Ge4Se5S3 (C2): finding the biaxial strain in the (001) plane that gives the wanted in-plane stress

To find the biaxial strain in the (001) plane at which the in-plane stress of Ge4Se5S3 (C2) comes to -1.044 GPa, give or take 0.090 GPa, I did a series of PBE runs in GPAW. The only settings available for runs are -2, -1, +1 and +2 %.

I started at +1 %, which gives 0.427 GPa.

The result so far is too high. Since more stretching needs more tensile stress, I moved to -2 %, which gives -1.030 GPa. This meets the target of -1.044 GPa within the tolerance, and I stopped after two runs.